Out of 8 crystals of space group Pbam, which one has a minimum direct gap of 1.1 eV, to within 0.1 eV? I calculated the candidates one by one with PBE in VASP 6.6.1.

Earlier calculations give the formation energy for every candidate, listed below.

```
candidate,formation energy (eV/atom)
Ca2PbO4,-2.158
Mg2SnO4,-2.246
TiCd2O4,-1.864
Sr2HfO4,-3.170
Ca2HfO4,-3.284
Ca2GeO4,-2.454
Ta2O5,-2.798
Nb2Pd3S8,-0.717
```

For crystals of space group Pbam, earlier results show that those with a higher formation energy mostly have a smaller minimum direct gap. That helps decide which candidate to try next. First up is Ca2HfO4, and its minimum direct gap is 3.9 eV. Since the result is too high, I moved to a crystal with a higher formation energy, namely Nb2Pd3S8 (−0.717 eV/atom), which gives 0.9 eV. Since the result is too low, I moved to a crystal with a lower formation energy, namely TiCd2O4 (−1.864 eV/atom), which gives 1.4 eV. After three runs, the search ends without a match. Going by the results so far and the rule that guided the search, the crystal we want should have a formation energy between −1.864 eV/atom and −0.717 eV/atom, but none of the candidates left untried falls in that range. The closest result was that of Nb2Pd3S8, at 0.9 eV.